The mean nearest-neighbour distance of Nb3Si (I-4) is to be brought to 2.587 Å, with a tolerance of 0.002 Å, by varying the biaxial strain in the (001) plane. All values are obtained from PBE calculations in VASP 6.6.1. Calculations can be carried out at the following settings only: -2.25, -1.5, -0.75 and 0 %.

The search is begun at 0 %, where 2.604 Å is found. It is known that stretching a crystal usually moves its atoms apart. With the current value too high, the setting is therefore moved to -1.5 %, and 2.587 Å is obtained. This is within the tolerance, and the search is ended.